The aim is to find which of 11 crystals of three elements has a longitudinal speed of sound of 6.11 km/s, within 0.10 km/s. The longitudinal speed of sound is calculated for one candidate at a time, with MACE-MPA-0 in MACE.

The mean nearest-neighbour distance of each candidate is known from earlier calculations. The following table lists these values.

```
candidate                  mean nearest-neighbour distance (Å)
PbTiO3 (cubic perovskite)                                2.152
Ta3NbO8 (C2/m)                                           2.012
FeAgAs (P4/nmm)                                          2.452
InAlN2 (P3m1)                                            1.961
NbAlO4 (Cmmm)                                            1.958
Mg4Zn3O7 (C2/m)                                          2.134
InTlP2 (R3m)                                             2.592
Ti2Ta4N3 (C2/m)                                          2.130
InCoNi (P3m1)                                            2.519
LaNiPd4 (Cmmm)                                           2.695
NiCu2Pt (Pmm2)                                           2.553
```

Within crystals of three elements, earlier results show a trend. Those whose mean nearest-neighbour distance is larger mostly have a longitudinal speed of sound that is lower. This trend guides which candidate is taken next.

The search starts with InAlN2, which gives 6.60 km/s. Since the result is too high, Ti2Ta4N3 is chosen next for its larger mean nearest-neighbour distance of 2.130 Å. It yields 5.90 km/s. Since the result is too low, Ta3NbO8 is chosen next for its smaller mean nearest-neighbour distance of 2.012 Å. It yields 6.16 km/s. The target was 6.11 km/s, and this result lies within the tolerance. This crystal is therefore the one that was sought.